## Matching a target mean nearest-neighbour distance in TaNb4N5 (Amm2) by varying the biaxial strain in the (001) plane

The target is a mean nearest-neighbour distance of 2.227 Å for TaNb4N5 (Amm2), to within 0.002 Å. Runs with PET-MAD-S 1.6 in UPET 0.3.1 at different values of the biaxial strain in the (001) plane are used to locate it. Only the settings -1.6, -0.8, 0, +0.8 and +1.6 % were available for the runs.

A first calculation at -1.6 % gives a value of 2.206 Å. With the value too low, the choice of the next setting follows from the fact that stretching a crystal usually moves its atoms apart. Accordingly, -0.8 % is tried next, and it yields 2.217 Å. From a straight line through the latest two values, the target falls at roughly -0.07 %. Running the nearest setting, 0 %, gives 2.227 Å. The result is close enough to the target of 2.227 Å, and the search stops after three runs.